Which of the crystals of space group C2 reaches the wanted mean nearest-neighbour distance

This workflow searches 9 crystals of space group C2 for one whose mean nearest-neighbour distance equals 2.319 Å to within 0.030 Å, calculating candidates one after another with PET-MAD-S 1.6+D3(BJ) in UPET 0.3.1. The following table lists the known mean atomic mass of each candidate.

```
candidate       mean atomic mass (u)
LuYCl6                            60
Cd2Cu3AgGe2Te8                   106
GaB5Sb3N3                         44
Sc2In2Sb3F3                       74
ZnIn4CdSe8                        91
AlGaCl6                           39
TiCdCl6                           47
LuSc5Ta2O14                       45
Hf3Si3N8                          52
```

The choice is guided by earlier results for crystals of space group C2, where the mean nearest-neighbour distance is mostly larger when the mean atomic mass is higher.

The first candidate is ZnIn4CdSe8, whose mean nearest-neighbour distance comes out as 2.538 Å. This is too high, so the next candidate should have a lower mean atomic mass. The choice is LuYCl6, whose mean atomic mass is 60 u, and it gives 2.592 Å. Against the rule of thumb, the result for LuYCl6 lies further from the target than before, so the mean atomic mass does not account for everything. The search proceeds. With the last result too high, AlGaCl6 is chosen next for its lower mean atomic mass of 39 u. Its calculation gives 2.331 Å. Since the result lies within the tolerance around the target of 2.319 Å, this crystal is the one sought, and the search is complete.